### Finding a crystal with a chosen density among crystals that contain zinc

The goal is a density of 4.7 g/cm³, within 0.1 g/cm³, found among 10 crystals that contain zinc. The density of each candidate is calculated in turn with Stillinger-Weber in LAMMPS 22 Jul 2025.

Already known for all candidates is the mean atomic mass, listed below.

\begin{tabular}{lrr}
\hline
candidate & structure & mean atomic mass (u) \\
\hline
Zn2Hg2Se3S & Pm & 100 \\
Zn2TeS & P-4m2 & 73 \\
ZnCd2Se3 & I2\_12\_12\_1 & 88 \\
Zn2Hg2TeSe2S & R3m & 106 \\
Zn3Te2Se & Cmc2\_1 & 88 \\
Zn2Cd5S7 & R3m & 66 \\
ZnCd4Se5 & Cm & 91 \\
ZnCd2TeS2 & Cm & 80 \\
ZnHg2Te2Se & Imm2 & 133 \\
Zn3Cd3SeS5 & P3m1 & 64 \\
\hline
\end{tabular}

The choice is guided by earlier results for crystals that contain zinc. There, crystals with a higher mean atomic mass mostly had a higher density.

The first candidate is ZnCd4Se5. Its density comes out at 5.7 g/cm³.

The result is too high. We move to Zn2Cd5S7, whose mean atomic mass is lower at 66 u, and get 4.7 g/cm³.

This crystal meets the target, and we stop.